Screening crystals that contain selenium for a specified band gap

A crystal with a band gap of 1.981 eV, within 0.080 eV, was sought among 11 crystals that contain selenium. The band gap was calculated for one candidate after another with mBJ in VASP 6.6.1. Structural relaxation had been carried out beforehand with PBE. The following table lists the mean atomic mass of each candidate, as already known:

| candidate | structure | mean atomic mass (u) |
|---|---|---|
| Cd2HgSeS2 | P3m1 | 95 |
| MgZnSe2 | R3m | 62 |
| Al2Au2TeSe3 | C2 | 102 |
| Zn4SeS3 | Amm2 | 55 |
| Ag3BiSe3 | R3c | 110 |
| Zn3HgSe2S2 | Cm | 77 |
| ZnCd2SeS2 | P3m1 | 72 |
| CdPbTeSe | R3m | 132 |
| NaLiSe2 | P6_3/mmc | 47 |
| Na2In2SeO3 | Imm2 | 50 |
| Zn3HgSe4 | P3m1 | 89 |

The candidates were chosen with the help of earlier results for crystals that contain selenium, in which a higher mean atomic mass mostly goes together with a smaller band gap.

For Al2Au2TeSe3, the first candidate, the band gap came out as 1.500 eV.

Too low, so the search moved to a lower mean atomic mass, choosing Zn3HgSe2S2 at 77 u. It gave 1.976 eV.

This lies within the tolerance, and the search was stopped after two runs, with this crystal as the result.